Problem: at which strain along [100] under uniaxial stress does the volume per atom of HgCdTe2 (Pmc2_1) reach 34.53 Å³, to within 0.01 Å³? This is answered by calculations with PET-OMAD-S in UPET. The runs are restricted to 0, +1.2, +2.4 and +3.6 %, and no other settings are available.

Starting at 0 %, the calculation gives 34.42 Å³.

At present the value is too low. It is known that stretching a crystal usually gives it more volume, so the search moves to +1.2 %. This gives 34.53 Å³.

That is close enough to the target, so we stop here.